At which biaxial strain in the (0001) plane does the band gap of Sc2GaInO6 (R3) reach 2.97 eV, to within 0.01 eV? Calculations with PBE in FLEUR answer this. The choice is restricted to 0, +0.5, +1 and +1.5 %.

A first run is made at +0.5 %. It gives 3.05 eV. The value is above the target. With only one run the direction is unclear, so +1 % is tried next, giving 3.01 eV. Drawing a straight line through the last two results puts the target near +1.50 %. At +1.5 %, the nearest available, the value is 2.97 eV. The result is within the tolerance. The search is complete after three runs.

All runs described above, in the order they were made:

| strain (%) | band gap (eV) |
|---|---|
| 0.5 | 3.05 |
| 1 | 3.01 |
| 1.5 | 2.97 |